Finding the pressure that gives Ca2AuN (Heusler) a chosen minimum direct gap

We want the minimum direct gap of Ca2AuN (Heusler) to come to 0.674 eV, give or take 0.020 eV, by changing the pressure. Each run is a calculation with PBE in CP2K. Only the following settings are available for runs: 0, 2.5, 5, 7.5 and 10 GPa.

A first calculation at 0 GPa yields 0.338 eV. An initial calculation at the limit of the range gave a value below the target. Only settings in one direction are therefore left, and 5 GPa follows with 0.522 eV. Drawing a straight line through the last two results, we expect the target near 9.1 GPa. We run at 10 GPa, the closest setting available, and obtain 0.662 eV. The value falls within the tolerance, so no further runs are needed. In all, the search took three runs.